### Adjusting the biaxial strain in the (010) plane to reach a target volume per atom in NiCu5Sn2 (Amm2)

Using PET-OMat-S in UPET, I searched for the biaxial strain in the (010) plane at which the volume per atom of NiCu5Sn2 (Amm2) equals 14.073 Å³, within a tolerance of 0.020 Å³. Please keep in mind that the runs are restricted to -3, -2, -1 and 0 %.

A first run at 0 % gave a value of 14.130 Å³. It is known that stretching a crystal usually gives it more volume. As the value was too high, the next run used −2 %, and the result was 13.925 Å³.

Drawing a straight line through the last two results, one arrives at about −0.6 %. The closest setting available is −1 %, and it gave 14.008 Å³. No setting meets the requirement. The target of 14.073 Å³ lies between the results for −1 % and 0 %, which are neighbouring settings, but neither result is within the tolerance. The closer of the two is 0 %, with 14.130 Å³. A straight line between the two results reaches 14.073 Å³ at about −0.5 %.

All runs referred to so far appear in the table below, in the sequence in which they were performed.

| strain (%) | volume per atom (Å³) |
|---|---|
| 0 | 14.130 |
| −2 | 13.925 |
| −1 | 14.008 |